We search 13 crystals that contain indium for a minimum direct gap of 5.26 eV. The tolerance is 0.20 eV. Candidates are calculated one after the other with r2SCAN0 in VASP 6.6.1. Before these calculations, all structures had been relaxed with PBEsol.

The table lists the mean atomic mass of each candidate, which is already known.

| candidate | structure | mean atomic mass (u) |
|---|---|---|
| InSe | Pnnm | 97 |
| Sc2AlInN4 | P-4m2 | 36 |
| GaInAs2 | P-4m2 | 84 |
| Al2InN3 | P-3m1 | 35 |
| Ga2InAs3 | P3m1 | 80 |
| Sc3InN4 | Pm-3m | 38 |
| Y2ScInN4 | P2/m | 49 |
| GaIn2As3 | P3m1 | 87 |
| InAlN2 | Pmc2_1 | 42 |
| LaAl2InO6 | R32 | 40 |
| Y2GaInO6 | P-6m2 | 46 |
| GaIn3N4 | P-43m | 59 |
| ScInSi2O7 | C2 | 30 |

The choice follows a trend from earlier results for crystals that contain indium: where the mean atomic mass is higher, the minimum direct gap is mostly smaller.

A first calculation, for GaInAs2, gives 1.59 eV. Since the value is too low, we try Al2InN3. Its mean atomic mass of 35 u is lower. The result is 5.43 eV. This crystal matches the target of 5.26 eV. No further candidates are needed.